The target is a longitudinal speed of sound of 5.36 km/s, within 0.10 km/s, among 13 crystals that contain zirconium. The longitudinal speed of sound is obtained for one candidate at a time from PBE calculations in CP2K. The known mean atomic masses of the candidates are listed in the table below.

| candidate | mean atomic mass (u) |
|---|---|
| Zr3InN4 (Pm-3m) | 55.6 |
| CaZrO3 (cubic perovskite) | 35.9 |
| ZrZn2Al (P4/mmm) | 62.2 |
| ZrCoAs (half-Heusler) | 75.0 |
| BaZrSeO2 (P4/mmm) | 67.9 |
| ZrC (rock salt) | 51.6 |
| ZrN (NiAs type) | 52.6 |
| ZrRu (CsCl type) | 96.1 |
| SrZrO3 (cubic perovskite) | 45.4 |
| ZrHfCN (P4/mmm) | 73.9 |
| ZrTaSi2 (Pmmm) | 82.1 |
| ZrSnPb2O6 (P4/mmm) | 72.0 |
| ZrHfPb2O6 (P4/mmm) | 78.0 |

Earlier results for crystals that contain zirconium show that those with a higher mean atomic mass mostly have a lower longitudinal speed of sound. This guides the choice of candidates.

A first calculation for ZrSnPb2O6 yields 5.52 km/s. Since the value is too high, a candidate with a higher mean atomic mass follows, namely ZrCoAs with 75.0 u. The calculation gives 5.89 km/s. Contrary to expectation from the rule of thumb, the result for ZrCoAs moved away from the target. The mean atomic mass is thus only a partial guide, and the search goes on. As the value exceeds the target, the next candidate is chosen with a higher mean atomic mass. This is ZrTaSi2 (82.1 u), which yields 5.41 km/s. The search is complete, since this crystal meets the target, 5.36 km/s.